## Finding a target band gap in crystals that contain calcium

The task is to find, among 10 crystals that contain calcium, a crystal with a band gap of 3.4 eV, give or take 0.2 eV. We compute the candidates one by one with optB88-vdW in CP2K 2026.2.

We already have the mean nearest-neighbour distance of every candidate from earlier calculations. The table shows them.

\begin{tabular}{lrr}
\hline
candidate & structure & mean nearest-neighbour distance (Å) \\
\hline
CaCl2 & Pnnm & 2.744 \\
KCaBi & P4/nmm & 3.358 \\
SrCaTi2O6 & I-42m & 2.079 \\
Ca2N & R-3m & 2.422 \\
CaS & rock salt & 2.850 \\
CaCdPd2 & Heusler & 2.931 \\
CaPd2P2 & I4/mmm & 2.499 \\
Ca5ZnO6 & P-6m2 & 2.243 \\
CaCdPt2 & Heusler & 2.926 \\
CaCO3 & R-3c & 1.515 \\
\hline
\end{tabular}

For crystals that contain calcium, those with a larger mean nearest-neighbour distance mostly have a smaller band gap. We use this to choose the next candidate. We start with CaCdPt2, which gives 0.0 eV. Since the result is too low, the next candidate has a smaller mean nearest-neighbour distance: SrCaTi2O6, at 2.079 Å, giving 2.1 eV. A line through the last two points suggests a mean nearest-neighbour distance of roughly 1.555 Å. Among those left, CaCO3 is closest at 1.515 Å and gives 5.2 eV. Summary: no hit. Expected mean nearest-neighbour distance: between 1.515 Å and 2.079 Å, based on the results and the search rule. Untried candidates in that range: none. Closest result: SrCaTi2O6, with 2.1 eV.